Finding the right strain along [100] under uniaxial stress for a chosen volume per atom in Si3SnO8 (Cmmm)

The aim is to find the strain along [100] under uniaxial stress that gives Si3SnO8 (Cmmm) a volume per atom of 8.888 Å³, within 0.010 Å³. This is worked out with a series of calculations using PET-MAD-S 1.6 in UPET. Only -1.2, 0, +1.2 and +2.4 % are available as settings for the runs.

A first calculation at −1.2 % yields 8.731 Å³. Physics gives a clear hint here, since stretching a crystal usually gives it more volume. As the value so far is too low, the next step is 0 %, which yields 8.807 Å³. Drawing a straight line through the last two results puts the target near +1.3 %. We take +1.2 %, the closest setting on offer, and get 8.884 Å³. With this result inside the tolerance, the search is complete after three runs.